This section searches for the strain along [0001] under uniaxial stress that brings the band gap of MgZnO2 (R-3m) to 2.93 eV, to within 0.01 eV, using PBEsol+D3(BJ) calculations in SIESTA. Calculations can be run only at the settings -3, -2, -1 and 0 %, so the answer has to be taken from among these values.

At 0 %, the first run yields 2.80 eV.

The search began at the edge of the available settings, where the result came out too low. This leaves one direction open, and the run with -2 % gives 2.89 eV.

A linear estimate from the last two results places the target near -2.9 %, so the next run is at -3 %, the closest setting. It gives 2.93 eV.

This meets the target of 2.93 eV within the tolerance, and no further runs are needed.